We search for the biaxial strain in the (110) plane that brings the mean nearest-neighbour distance of AlGaCdS4 (I-4) to 2.3159 Å. The tolerance is 0.0009 Å. All runs use MACE-MPA-0 in MACE 0.3.16. Calculations can be done for -3, -2, -1 and 0 % and for no other setting.

We start at 0 %. The result is 2.3219 Å.

The value so far is too high. We know that stretching a crystal usually moves its atoms apart. This points to -2 % as the next setting. It gives 2.3100 Å.

A straight line through the two latest points suggests -1.0 %. Running at -1 %, as close as the settings allow, gives 2.3158 Å.

The tolerance is met, so the search ends. It took three runs in total.